**Search for the pressure that gives AlB3PN3 (Pmm2) a target density**

At which pressure does AlB3PN3 (Pmm2) have a density of 2.650 g/cm³? A deviation of up to 0.010 g/cm³ is accepted. The search uses PBE+D3(BJ) calculations run in VASP 6.6.1. Runs are possible only at the following settings: 0, 1.5, 3 and 4.5 GPa.

The search starts at 0 GPa. The result is 2.395 g/cm³. Status: the value is too low. Known relation: pressure raises the density. Next setting: 3 GPa. Result: 2.577 g/cm³. Drawing a straight line through the last two runs puts the target at about 4.2 GPa. The run is made at 4.5 GPa, as close as possible. It gives 2.644 g/cm³. The condition is fulfilled. No further runs are needed.